**Finding a crystal with the wanted refractive index among crystals that contain scandium**

Our target is a refractive index of 2.05, within 0.04, among 9 crystals that contain scandium. The refractive index is calculated one crystal at a time with PBEsol in the unnamed plane-wave code. From earlier calculations we already know the band gap of each candidate:

<table>
<tr><th>candidate</th><th>band gap (eV)</th></tr>
<tr><td>Sc3AlGaN5 (Cm)</td><td>0.6</td></tr>
<tr><td>Sr2ScNbO6 (Fm-3m)</td><td>2.8</td></tr>
<tr><td>LuScV2O8 (I-4m2)</td><td>2.7</td></tr>
<tr><td>ScGaSiGeO7 (P1)</td><td>3.9</td></tr>
<tr><td>ScBN2 (P3m1)</td><td>1.5</td></tr>
<tr><td>YSc2F9 (Cmmm)</td><td>6.3</td></tr>
<tr><td>Y2ScAg3O6 (C2/m)</td><td>2.4</td></tr>
<tr><td>Y2ScCu3O6 (C2/m)</td><td>2.5</td></tr>
<tr><td>Sc2GaInN4 (R-3m)</td><td>1.7</td></tr>
</table>

For crystals that contain scandium, earlier results suggest a simple rule: a larger band gap mostly means a lower refractive index. We follow it here.

Starting with ScBN2, we get 2.64.

Since the result is above the target, we pick ScGaSiGeO7, with a larger band gap of 3.9 eV. Result: 1.93.

Below the target, so we choose Sr2ScNbO6, whose band gap of 2.8 eV is smaller, and obtain 2.23.

Let's close this search. Our rule and the runs so far tell us the right crystal should sit between 2.8 eV and 3.9 eV in band gap. There is no remaining candidate in that interval. Of everything we computed, ScGaSiGeO7 came closest, with 1.93.